**A search over the biaxial strain in the (001) plane for a target volume per atom in KCl (rock salt)**

Here I looked for the biaxial strain in the (001) plane that gives KCl (rock salt) a volume per atom of 30.30 Å³, allowing a deviation of 0.10 Å³. All runs used PBE+D3(BJ) in SIESTA 5.4.2. Since the calculations can only be done at -3.6, -2.4, -1.2 and 0 %, the question really comes down to which of these settings gets closest.

Starting at 0 %, the value is 30.97 Å³.

The current result is too high, and stretching a crystal usually gives it more volume. Putting those two together, the next setting to try was -1.2 %. It gave 30.33 Å³. This is close enough to the target of 30.30 Å³, and the search ends after two runs.